## Which of the crystals that contain titanium has the wanted density?

This section looks for a crystal among 13 crystals that contain titanium whose density is 5.5 g/cm³, give or take 0.3 g/cm³. Candidates are calculated one by one with LDA in VASP.

For guidance, the table below gives the known mean atomic mass of every candidate.

```
candidate,structure,mean atomic mass (u)
TiTaIrMo,F-43m,129.2
Ti2Si3Ge,C2,42.1
TiVSi2,Cmmm,38.7
TiVIrMo,F-43m,96.7
Ti2NbC2N,I4mm,37.8
La2ScTiO6,P4/mmm,46.7
Hf4TiSi2GeO16,P-4m2,47.8
TiGe,P6_3/mmc,60.2
Sr4ZrTiMn2O12,I4/mmm,39.6
TiO2,P3_121,26.6
TiC,WC type,29.9
ZrTiPb2O6,R3m,64.9
HfTiNbWO8,Pm,52.6
```

Among crystals that contain titanium, earlier results indicate that the mean atomic mass and the density tend to rise together. This is used to guide the choice.

We begin with TiTaIrMo, whose density comes out as 14.2 g/cm³.

With the result above the target, we try Hf4TiSi2GeO16, whose mean atomic mass of 47.8 u is lower. Its result is 7.2 g/cm³.

A straight line through the last two results puts the target at a mean atomic mass of about 28.0 u. Of the remaining candidates, TiO2 (26.6 u) comes closest, and it gives 2.3 g/cm³.

A linear estimate from the last two results points to a mean atomic mass near 40.4 u. The nearest remaining candidate is Sr4ZrTiMn2O12, at 39.6 u, which yields 5.7 g/cm³.

It therefore matches the target of 5.5 g/cm³, and the search is complete.